## On the choice of biaxial strain in the (001) plane for a specified volume per atom in Al2GaInN4 (P-42m)

For Al2GaInN4 (P-42m), the biaxial strain in the (001) plane is sought at which the volume per atom equals 11.82 Å³ within a tolerance of 0.01 Å³. The calculations use PBEsol in VASP. At settings other than -0.5, 0, +0.5 and +1 %, no runs could be done.

At −0.5 %, the first calculation yields 11.78 Å³. The current result is too low, and stretching a crystal usually gives it more volume. This fixes the side on which the next setting is chosen. At +0.5 % the calculation gives 11.87 Å³. A linear estimate from the last two results places the target near −0.06 %. The run is made at 0 %, the closest available setting, and yields 11.83 Å³. This result is close enough to the target of 11.82 Å³, so the search stops here, after three runs in total.